**Searching crystals that contain rubidium for a target maximum zone-centre phonon frequency without LO shift**

Here the aim was a maximum zone-centre phonon frequency without LO shift of 179.1 cm⁻¹, within 30.0 cm⁻¹, among 9 crystals that contain rubidium. Each candidate was calculated in turn at the LDA level in VASP. The table below lists the known mean atomic mass of each candidate.

| candidate | structure | mean atomic mass (u) |
|---|---|---|
| RbScO2 | R-3m | 40.61 |
| Rb2ICl | R-3m | 83.32 |
| RbZn2Al2 | I4/mmm | 54.04 |
| Rb2Te | P6_3/mmc | 99.51 |
| Rb2CdSe2O6 | R-3m | 48.84 |
| RbKSn2O3 | R-3m | 58.57 |
| Rb2PdTe2 | Immm | 106.51 |
| RbLaO2 | R-3m | 64.09 |
| RbZnCO3F | P-6m2 | 32.84 |

For crystals that contain rubidium, earlier results indicate that the maximum zone-centre phonon frequency without LO shift is mostly lower where the mean atomic mass is higher. This served as a guide in the search. The first candidate, RbKSn2O3, gives a maximum zone-centre phonon frequency without LO shift of 719.1 cm⁻¹. Being too high, the value calls for a higher mean atomic mass. For Rb2Te, with 99.51 u, the result is 115.5 cm⁻¹. Next, Rb2ICl was chosen for its lower mean atomic mass of 83.32 u, since the previous value was too low. It yields 123.7 cm⁻¹. Being too low, the value calls for a lower mean atomic mass. For RbLaO2, with 64.09 u, the result is 420.9 cm⁻¹. With the results in hand and the search rule applied, the wanted crystal is expected to have a mean atomic mass between 64.09 u and 83.32 u. Among the candidates not yet tried, none lies in that range, and the search therefore ends here. The closest value was found for Rb2ICl, namely 123.7 cm⁻¹.